# Al3Ni (R-3m): share of Al replaced by Cd for a specified density of states near the Fermi level

Task: find the share of Al replaced by Cd at which the density of states near the Fermi level of Al3Ni (R-3m) reaches 0.367 states/eV per atom, within 0.004 states/eV per atom. Calculations with PBE in VASP answer this. The available settings are limited to 0, 3.7, 8.33 and 16.67 %. No other values can be run.

The search begins at 3.7 %, with a result of 0.353 states/eV per atom. This is too low, and one run does not show which direction raises it. A second run at 0 % gives 0.348 states/eV per atom. From a straight line through the last two points, the target lies near 14.1 %. At 16.67 %, the nearest setting, the result is 0.436 states/eV per atom. The target lies between the results at 3.7 % and 16.67 %. The next run, at 8.33 %, gives 0.368 states/eV per atom. That meets the target within the tolerance. The search stops here after four runs.